Among 9 crystals that contain gallium, a crystal with a minimum direct gap of 3.623 eV (tolerance 0.100 eV) is sought. Each candidate is calculated separately with optB88-vdW in CP2K. Each candidate is listed with its mean atomic mass, which does not need to be calculated.

```
candidate,structure,mean atomic mass (u)
LiGaSeS,I2_12_12_1,46.9
GaInAg2S4,I-4,66.1
Al2GaP3,Imm2,36.1
Al3Ga2As5,R3m,59.5
MgGaInO4,R3m,39.0
ScGaO3,R3c,32.5
AlGaO3,R3c,28.9
GaBPN,P-6m2,31.4
GaN,wurtzite,41.9
```

In earlier results for crystals that contain gallium, crystals with a higher mean atomic mass mostly had a smaller minimum direct gap, and this is used to direct the search.

Candidate 1: GaN. Calculated minimum direct gap: 1.573 eV. Since the value falls short of the target, the search moves to a lower mean atomic mass. AlGaO3, at 28.9 u, gives 3.655 eV. This crystal meets the criterion, which concludes the search.